# Maximum zone-centre phonon frequency without LO shift of ZnS (P6_3mc) and the biaxial strain in the (0001) plane required for a given value

Calculations with PBEsol in VASP 6.6.1 are carried out at several values of the biaxial strain in the (0001) plane until the maximum zone-centre phonon frequency without LO shift of ZnS (P6_3mc) lies within 0.5 cm⁻¹ of 331.8 cm⁻¹. The available runs are limited to the settings -0.8, 0, +0.8 and +1.6 %.

At 0 %, the starting point, the result is 337.9 cm⁻¹. The value exceeds the target. As one run does not reveal the direction, -0.8 % is tried next, giving 341.6 cm⁻¹. Linear estimation from the last two runs suggests +1.32 %. Taking the nearest available setting, +1.6 %, one obtains 331.5 cm⁻¹. That result lies within the tolerance, and the search is complete.

The complete sequence of runs is tabulated below.

```
strain (%)  max. phonon at Γ, no LO shift (cm⁻¹)
0                                          337.9
-0.8                                       341.6
1.6                                        331.5
```